This memo describes a search among 13 crystals that contain tellurium for one with a formation energy of -0.65 eV/atom, within 0.02 eV/atom. Candidates are calculated one by one with PET-MAD-S 1.6+D3(BJ) in UPET 0.3.1.

The mean atomic masses of the candidates are known beforehand and are tabulated below.

```
candidate            mean atomic mass (u)
Mg2ZnCdTe4 (P-4m2)                   92.1
BiSbTe3 (Cm)                        142.7
Cd2CuAg3Ge2Te8 (C2)                 111.1
ZnCd3Te2S2 (Cmm2)                    90.2
Mo5Te2Se8 (Cm)                       91.1
W3MoTe4Se4 (Pmm2)                   122.8
AlCdAgHgTe4 (I-4)                   119.8
Zn3TeSeS (Cm)                        72.5
TeSe (C2)                           103.3
Be2HgTe2Se (Imm2)                    92.1
Cd6TeSe2S3 (Cm)                      88.0
BiSb3Te4Se2 (Cm)                    124.3
W2Mo2Te5S3 (Pm)                     107.8
```

Among crystals that contain tellurium, a higher mean atomic mass has in earlier results mostly gone with a higher formation energy. The choice of candidates is guided accordingly.

A first calculation, for Zn3TeSeS, gives -0.80 eV/atom.

Since the result falls short of the target, the next candidate should have a higher mean atomic mass. This is Cd6TeSe2S3 (88.0 u), which gives -0.75 eV/atom.

A linear estimate from the last two results places the target near a mean atomic mass of 119.0 u. The closest remaining candidate is AlCdAgHgTe4, at 119.8 u. Its result is -0.39 eV/atom.

With the result too high, a candidate with a lower mean atomic mass is selected, namely TeSe at 103.3 u. It yields -0.02 eV/atom.

Contrary to the rule of thumb, the result for TeSe is further from the target than before. This shows that the mean atomic mass is not all that matters, and the search goes on. To lower the result, the next crystal has a lower mean atomic mass: ZnCd3Te2S2, at 90.2 u. Its calculation gives -0.68 eV/atom.

A straight line through the last two results puts the target at a mean atomic mass of about 90.8 u. Of the remaining candidates, Mo5Te2Se8 comes nearest (91.1 u), and it gives -0.66 eV/atom.

This is the crystal that was sought, and the search ends.